This section finds, by PBE calculations in CP2K, the biaxial strain in the (100) plane at which the density of NbWO4 (Cmmm) comes within 0.02 g/cm³ of 8.46 g/cm³. Calculations are available only at -2.4, -1.6, -0.8 and 0 %.

At 0 %, the calculation yields 8.12 g/cm³. The result is too low. The next setting, −0.8 %, was taken on the side indicated by the fact that stretching a crystal usually lowers its density. It gave 8.23 g/cm³.

By a linear estimate from the two latest runs, the target lies at about −2.47 %. The run is made at −2.4 %, the nearest possible setting, and gives 8.46 g/cm³. This satisfies the tolerance for the target value 8.46 g/cm³, and the search ends after three runs.